The task is to find, among 11 point defects in crystals that contain sulfur, a crystal whose change in volume per atom is −5.14 % to within 0.09 %. Each candidate is calculated in turn with r2SCAN+D3(BJ), using VASP. The table below lists the distance to the site's neighbours of every candidate, taken from earlier calculations.

| candidate | crystal structure | defect | mean distance to neighbours (Å) |
|---|---|---|---|
| HfSeS | P3m1 | Br-doped, cell of 27 atoms | 2.80 |
| WMoSe2S2 | R3m | Br-doped, cell of 24 atoms | 2.63 |
| SnS2 | CdI2 type | Be-doped, cell of 27 atoms | 2.40 |
| NbW3SeS7 | P3m1 | Cl-doped, cell of 36 atoms | 2.52 |
| Nb2W2SeS7 | P3m1 | 14.3% Sb | 3.00 |
| W4Te5S3 | Pm | 12.5% Ta | 2.74 |
| Mo4TeSe4S3 | Pm | P-doped, cell of 24 atoms | 2.41 |
| Pt3SnSe6S2 | P3m1 | 16.7% Cl | 2.61 |
| WSeS | P3m1 | Cl-doped, cell of 36 atoms | 2.56 |
| Mo4SeS7 | P3m1 | 14.3% As | 2.62 |
| Hf2SeS3 | P3m1 | In-doped, cell of 24 atoms | 2.61 |

The choice of candidates is guided by earlier results for point defects in crystals that contain sulfur, in which a larger distance to the site's neighbours mostly comes with a larger change in volume per atom.

1. We begin the search with Cl-doped WSeS, obtaining a change in volume per atom of 0.38 %.
2. Since we are above the target, the next candidate should have a smaller distance to the site's neighbours. We choose Be-doped SnS2, whose distance to the site's neighbours is 2.40 Å, and get −5.16 %.

This crystal is therefore the one we were looking for, and the search ends here.